We look for a crystal among 12 films that contain scandium with an ionisation energy of 5.87 eV, to within 0.09 eV. Each run covers one candidate, with PBEsol in Quantum ESPRESSO. Known band gap of the candidates, from earlier calculations:

<table>
<tr><th>candidate</th><th>crystal structure</th><th>film</th><th>band gap (eV)</th></tr>
<tr><td>Sc3AlIn2N6(100)</td><td>C2/m</td><td>14.3 Å</td><td>0.43</td></tr>
<tr><td>NaScO2(11-20)</td><td>R-3m</td><td>4.7 Å</td><td>2.52</td></tr>
<tr><td>ScGaO3(001)</td><td>Pnma</td><td>7.5 Å</td><td>2.91</td></tr>
<tr><td>YSc2N3(110)</td><td>I4/mmm</td><td>4.6 Å</td><td>0.28</td></tr>
<tr><td>LaScO3(10-10)</td><td>P6_3/mmc</td><td>9.7 Å</td><td>2.99</td></tr>
<tr><td>Sc3In2N5(010)</td><td>Immm</td><td>6.9 Å</td><td>0.85</td></tr>
<tr><td>ScAuSn(110)</td><td>half-Heusler</td><td>4.5 Å</td><td>0.32</td></tr>
<tr><td>Sc2GaN3(110)</td><td>I4/mmm</td><td>4.4 Å</td><td>1.21</td></tr>
<tr><td>NaScSi2O6(001)</td><td>C2/c</td><td>5.1 Å</td><td>2.78</td></tr>
<tr><td>Sc2AlN3(100)</td><td>C2/m</td><td>9.2 Å</td><td>0.76</td></tr>
<tr><td>Sc2InN3(100)</td><td>C2/m</td><td>20.4 Å</td><td>0.74</td></tr>
<tr><td>Y2ScInN4(11-20)</td><td>R3m</td><td>6.7 Å</td><td>1.12</td></tr>
</table>

Among films that contain scandium, a larger band gap has mostly gone with a higher ionisation energy in earlier results, and the choice follows this.

The first calculation, for ScGaO3(001), gives 6.60 eV. This is too high, so next is a crystal with a smaller band gap: NaScO2(11-20), with 2.52 eV. It gives 4.30 eV. Linear estimate from the last two results: band gap about 2.79 eV. Nearest remaining: NaScSi2O6(001), with 2.78 eV, giving 5.92 eV. The target of 5.87 eV is met, and the search ends with this crystal.